# Search over strain along [0001] under uniaxial stress for a target volume per atom in ZnCoO3 (R-3)

The question addressed here is what strain along [0001] under uniaxial stress gives ZnCoO3 (R-3) a volume per atom of 9.285 Å³, within 0.004 Å³. It is answered by a sequence of PBEsol calculations in Quantum ESPRESSO. Calculations are available only at the following settings: -1, -0.5, 0, +0.5 and +1 %.

Starting at 0 %, the value obtained is 9.305 Å³. So far the result is too high. It is known that stretching a crystal usually gives it more volume. The search therefore moves to -1 %, which yields 9.264 Å³.

From the last two runs, a linear estimate puts the target at about -0.49 %. Of the settings available, -0.5 % lies closest, and there the result is 9.284 Å³. The deviation from the target is within the tolerance, and the search stops here.